Goal: the biaxial strain in the (0001) plane at which the mean nearest-neighbour distance of Ge3N4 (P6_3/m) reaches 1.848 Å, within 0.001 Å. Calculations with PBE in CP2K answer this. Calculations can be run at -1.2, 0, +1.2 and +2.4 % and at no other settings.

The first run, at 0 %, gives 1.860 Å. So far the result is too high, and stretching a crystal usually moves its atoms apart. The search therefore moves to −1.2 %, giving 1.848 Å. This is within tolerance of the target, so the search ends.